# Exercise: screening crystals of three elements by effective hole mass

Among 13 crystals of three elements, one with an effective hole mass of 1.886 mₑ, within 0.060 mₑ, is to be found. Candidates are calculated one by one with PBE in CP2K 2026.2. The atomic positions and cell shapes come from an earlier relaxation with PBEsol. From earlier calculations we already know the band gap of every candidate. These values are collected in the following table.

| candidate | band gap (eV) |
|---|---|
| Al2B3N5 (R3m) | 2.703 |
| Na4Br3Cl (Pm-3m) | 4.390 |
| Ca4ZrO6 (R-3c) | 3.554 |
| WTeO6 (P2_1) | 0.414 |
| SnSiO3 (R-3) | 1.781 |
| Rb4HCl3 (P4/mmm) | 3.280 |
| Lu3GaO6 (R-3) | 3.902 |
| Hf2GeO6 (P-3m1) | 2.195 |
| Ba2Zr7O16 (R-3) | 3.852 |
| Hf3TiO8 (Immm) | 2.572 |
| In3AsP2 (Cc) | 0.312 |
| Al3InP4 (P-43m) | 1.803 |
| MgZn3S4 (Pm) | 2.366 |

For crystals of three elements, earlier results suggest that the effective hole mass tends to be larger when the band gap is larger. We let this guide the search.

The first candidate is Lu3GaO6, and its effective hole mass comes out as 1.973 mₑ. This is too high, so we turn to a crystal with a smaller band gap: Ba2Zr7O16, with 3.852 eV. It gives 2.555 mₑ. Here the guide fails, since Ba2Zr7O16 moved away from the target. The band gap is only part of the story, so we keep searching. We are above the target, so we move to Hf3TiO8, with a smaller band gap of 2.572 eV. Its result is 1.913 mₑ. That matches the target of 1.886 mₑ, and the search is complete.